Calculations with mBJ in VASP 6.6.1 are made for one candidate at a time, to find which of 13 crystals that contain scandium has an effective hole mass of 0.620 mₑ within 0.040 mₑ. Relaxation of the structures had been carried out beforehand with PBE.

Values of the minimum direct gap, obtained in earlier calculations, are given for each candidate in the following table.

| candidate | structure | minimum direct gap (eV) |
|---|---|---|
| YSc2Al2N5 | C2/m | 2.430 |
| Y2ScAlN4 | I4/mmm | 1.446 |
| ScTaSn2O6 | P4/mmm | 2.457 |
| Sc3InN4 | Pm-3m | 1.706 |
| Sc3TaO7 | Cmmm | 4.151 |
| ScAlO3 | R3c | 5.987 |
| Y2ScAlO6 | P4/mmm | 3.509 |
| ScAl2BiO6 | R3 | 4.000 |
| ScNbO4 | P-4m2 | 2.909 |
| Sc2AlGaN4 | R3m | 2.333 |
| YSc2InN4 | I4/mmm | 1.627 |
| Sc2AlGaN4 | Pmm2 | 2.848 |
| Y2ScInN4 | R3m | 2.343 |

The choice is guided by earlier results for crystals that contain scandium, in which those with a larger minimum direct gap mostly have a larger effective hole mass.

1. The search starts with ScNbO4, giving 1.504 mₑ.
2. Since the target has been exceeded, Y2ScAlN4 is chosen for its smaller minimum direct gap of 1.446 eV, and it gives 0.425 mₑ.
3. A straight line through the last two results places the target at a minimum direct gap of about 1.710 eV. Of the remaining candidates, Sc3InN4 comes nearest (1.706 eV) and gives 0.611 mₑ.

The crystal sought is thus found after three runs.